For ZnCdTeSe (P3m1) we set out to find the strain along [11-20] under uniaxial stress at which its volume per atom reaches 28.07 Å³, within 0.01 Å³, by calculation with PBEsol in VASP 6.6.1. Our runs are restricted to 0, +0.8, +1.6 and +2.4 %, which means any answer must come from among these points.

A first run at +0.8 % yielded 28.14 Å³. Since stretching a crystal usually gives it more volume, and the value found so far was too high, the search shifted to 0 %, where the result was 28.07 Å³. Since this is within the tolerance, the search was complete.